Among 10 crystals that contain aluminium, one with a formation energy within 0.10 eV/atom of -1.90 eV/atom is sought. Calculations are performed with PBEsol in SIESTA for a single candidate at a time.

The candidates and their volume per atom, as known from earlier calculations, are given in the table below.

```
candidate	structure	volume per atom (Å³)
Al2Au	antifluorite	18.295
ScAlSeS2	P2/m	21.381
LuAlO3	Imma	9.965
Al3GaTe2S4	Cm	25.042
Al2SbP	R3m	24.925
Sc6AlInN8	C2/m	11.097
AlCuRu	Imma	12.812
ScAl2InO6	Imm2	9.792
Al2GaSbAs2	I-4m2	25.331
AlIn	P4/mmm	21.230
```

The choice of candidates is guided by earlier results for crystals that contain aluminium, in which a larger volume per atom mostly accompanies a higher formation energy. Starting with Al2GaSbAs2, one obtains a formation energy of -0.28 eV/atom. As the result exceeds the target, the next candidate should have a smaller volume per atom. Al2Au, at 18.295 Å³, is chosen and yields -0.40 eV/atom. The value is above the target. A smaller volume per atom is therefore sought, and LuAlO3 (9.965 Å³) is calculated next, giving -3.40 eV/atom. The last two results, joined by a straight line, point to a volume per atom of about 14.130 Å³. Calculation for the nearest remaining candidate, AlCuRu with 12.812 Å³, returns -0.07 eV/atom. Drawing a straight line through the two most recent results, one expects the target at a volume per atom of roughly 11.247 Å³. Among those left, Sc6AlInN8 (11.097 Å³) is nearest, and its result is -1.88 eV/atom. This result matches the target within the tolerance, so the crystal is the one being looked for. The search required five runs.